Using PET-OMAD-S in UPET, I compute the density of one candidate after another among 14 crystals that contain hafnium until one is at 14.48 g/cm³ to within 0.40 g/cm³.

Known beforehand for all candidates: the mean atomic mass, as follows.

```
candidate    structure  mean atomic mass (u)
Na3HfF8           Cmcm                  33.3
LuMg6Hf          P-6m2                  62.4
ScHf2Nb           Pmm2                 123.7
HfGeSe          P4/nmm                 110.0
HfTi3Si4          Pmmn                  54.3
Hf7NbSi8          Pmmm                  97.9
HfTaC2           P-3m1                  95.9
HfTi3Ge2          I4mm                  77.9
HfSn5N8          F-43m                  63.1
Hf2Hg           I4/mmm                 185.9
HfWN2             C2/m                  97.6
ZrHfTi2Si4          Pm                  59.7
Hf5W3Si6Ge2       Pmm2                 109.9
HfIn3N4          Pm-3m                  72.4
```

From what I have seen before for crystals that contain hafnium, the mean atomic mass and the density tend to rise together. I pick candidates on that basis.

Starting with ZrHfTi2Si4, I get a density of 6.27 g/cm³. The result is below the target, so I picked ScHf2Nb, with a higher mean atomic mass of 123.7 u. Result: 9.88 g/cm³. Below target. Next candidate: Hf2Hg, mean atomic mass 185.9 u, which is higher. It gives 14.69 g/cm³. Hf2Hg comes out at 14.69 g/cm³, which meets the target of 14.48 g/cm³.